Tuning the strain normal to the plane of AlGa2In3P6 (P3m1) by means of the biaxial strain in the (0001) plane

At what biaxial strain in the (0001) plane does the strain normal to the plane of AlGa2In3P6 (P3m1) reach −1.04 %, to within 0.20 %? This is answered with a series of GFN1-xTB calculations in tblite 0.8.0. Only the settings -2.4, -1.2, +1.2 and +2.4 % are available for runs in this workflow.

The first run, at +2.4 %, gives −1.55 %.

At this point the result is too low. It is known that a crystal that is stretched in a plane usually gets thinner across it, so the search moves to +1.2 %, obtaining −0.76 %.

The workflow reports no suitable setting. The target, −1.04 %, falls between the results of the adjacent settings +1.2 % and +2.4 %, and neither is within the tolerance. +1.2 % is the closer, giving −0.76 %. A linear estimate puts the crossing at about +1.6 %.